This entry records a search among 10 indium-doped crystals that contain silicon for one with a substitution energy of 2.2 eV, within 0.1 eV. Candidates are calculated one after another with SevenNet-l3i5, using SevenNet. Each candidate's change in volume per atom is already known from earlier work and is given in the table below.

| candidate | crystal structure | defect | change in volume (%) |
|---|---|---|---|
| Si6GeC | P3m1 | In-doped, cell of 32 atoms | 0.653 |
| RuSi | CsCl type | In-doped, cell of 32 atoms | 2.095 |
| SiC | zinc blende | In-doped, cell of 32 atoms | 3.344 |
| Ge2SiN4 | I-42d | In-doped, cell of 28 atoms | 3.626 |
| Si3Sn3N8 | P-6 | In-doped, cell of 28 atoms | 4.187 |
| SiPb | wurtzite | In-doped, cell of 36 atoms | -0.637 |
| Si3Ge2 | C2/m | In-doped, cell of 30 atoms | 1.800 |
| Si2Sn | Cm | In-doped, cell of 36 atoms | 0.158 |
| WSiGe | C2/m | In-doped, cell of 36 atoms | 1.493 |
| SiGe4SnN8 | I-4 | In-doped, cell of 28 atoms | 3.459 |

For indium-doped crystals that contain silicon, previous results suggest that the substitution energy is mostly higher when the change in volume per atom is larger, and the candidates are chosen with this in mind.

Starting with In-doped SiPb, the result is -0.4 eV. As the result is too low, the search moves to a larger change in volume per atom, choosing In-doped RuSi (2.095 %). This gives 2.2 eV. This is the crystal that matches 2.2 eV, so the search finishes here.